The task is to find which of 13 crystals of four elements has a basal-plane lattice thermal conductivity at 300 K of 16 W/(m K), give or take 1 W/(m K). Each candidate is calculated in turn with PET-OMat-S+D3(BJ), using UPET.

Earlier calculations already provide the Debye temperature of each candidate, as listed below.

| candidate | elastic Debye temperature (K) |
|---|---|
| Al2InAsP2 (I-4m2) | 372 |
| MgCu2GeTe4 (I-42m) | 199 |
| LiGeBS4 (I-4) | 360 |
| YScIn2N4 (R3m) | 549 |
| Al2GaAsP2 (I-4m2) | 435 |
| AlGaIn2As4 (P-4m2) | 273 |
| Ga4In2Sb3As3 (P3m1) | 248 |
| Al4Sb2AsP (I-42m) | 342 |
| Cu2HgGeTe4 (I-42m) | 179 |
| LiGeBSe4 (I-4) | 229 |
| Zn3HgSeS3 (R3m) | 259 |
| ZnAgPS4 (I-4) | 235 |
| GaInBP3 (P3m1) | 329 |

The choice of candidates is guided by what earlier results show for crystals of four elements: a higher Debye temperature usually comes with a higher basal-plane lattice thermal conductivity at 300 K. We start with Ga4In2Sb3As3. Its basal-plane lattice thermal conductivity at 300 K is 13 W/(m K). To bring the value up toward the target, we take AlGaIn2As4, with a higher Debye temperature of 273 K. Its result is 17 W/(m K). The target of 16 W/(m K) has now been reached closely enough, and this crystal ends the search after two runs.